Films that contain nitrogen selected by their ionisation energy

Using PBE in CP2K, we calculate the ionisation energy of 13 films that contain nitrogen one at a time until one reaches 5.2 eV, within 0.1 eV. The geometries were taken from an earlier relaxation with PBEsol. For each candidate, the table below lists the band gap obtained in earlier calculations.

<table>
<tr><th>candidate</th><th>crystal structure</th><th>film</th><th>band gap (eV)</th></tr>
<tr><td>YSc2In2N5(010)</td><td>Immm</td><td>9.3 Å</td><td>0.941</td></tr>
<tr><td>AlBN2(010)</td><td>Pmc2_1</td><td>20.1 Å</td><td>2.043</td></tr>
<tr><td>Sc2InN3(10-10)</td><td>P-3m1</td><td>8.4 Å</td><td>0.248</td></tr>
<tr><td>Si2N2O(110)</td><td>Cmc2_1</td><td>9.4 Å</td><td>3.944</td></tr>
<tr><td>ScN(001)</td><td>rock salt</td><td>4.5 Å</td><td>0.471</td></tr>
<tr><td>MgSiN2(110)</td><td>I-42d</td><td>9.8 Å</td><td>2.680</td></tr>
<tr><td>In3As2N(11-20)</td><td>P3m1</td><td>4.0 Å</td><td>1.470</td></tr>
<tr><td>Al3Ga2P4N(010)</td><td>Cm</td><td>7.4 Å</td><td>1.502</td></tr>
<tr><td>Al2Ga3P4N(11-20)</td><td>R3m</td><td>5.6 Å</td><td>0.565</td></tr>
<tr><td>YScInN3(110)</td><td>I4mm</td><td>9.4 Å</td><td>0.894</td></tr>
<tr><td>Al3AsN2(11-20)</td><td>P3m1</td><td>4.9 Å</td><td>0.443</td></tr>
<tr><td>AlGa2N3(010)</td><td>Imm2</td><td>18.9 Å</td><td>2.146</td></tr>
<tr><td>AlGaB2N4(010)</td><td>Cm</td><td>5.7 Å</td><td>2.543</td></tr>
</table>

For films that contain nitrogen, earlier results indicate that the ionisation energy is mostly higher where the band gap is larger. This relation helps in choosing which candidate to try.

The first candidate is YSc2In2N5(010), and its ionisation energy comes out as 4.0 eV. Since the value is too low, we move to a crystal with a larger band gap, namely AlGa2N3(010) at 2.146 eV. Its result is 5.8 eV. A linear estimate from the last two results suggests a band gap near 1.744 eV. The closest remaining candidate is Al3Ga2P4N(010), with 1.502 eV, which yields 5.6 eV. As the value is too high, the next candidate should have a smaller band gap. For In3As2N(11-20), with 1.470 eV, the calculation gives 5.2 eV. The search thus ends with this crystal, which matches the target of 5.2 eV within the tolerance. In total it took four runs.